This page records a search for the biaxial strain in the (001) plane that brings the volume per atom of IrMoO5 (Amm2) to 13.4 Å³ (tolerance 0.1 Å³), using r2SCAN as implemented in VASP. Runs can be carried out at -2.4, -1.2, 0, +1.2 and +2.4 % and at no other settings.

The search begins at -2.4 %, where the result is 12.6 Å³.

The result up to this point is too low. Given that stretching a crystal usually gives it more volume, the setting -1.2 % is taken next, and it gives 12.8 Å³.

Fitting a straight line to the two most recent points suggests about +2.4 %. The closest setting that can be used is +2.4 %, where the result is 13.6 Å³.

The last two runs, joined by a straight line, point to approximately +1.5 %. At +1.2 %, the closest available setting, the value is 13.3 Å³.

The result is within the tolerance, so no further runs are needed. The search required four runs in total.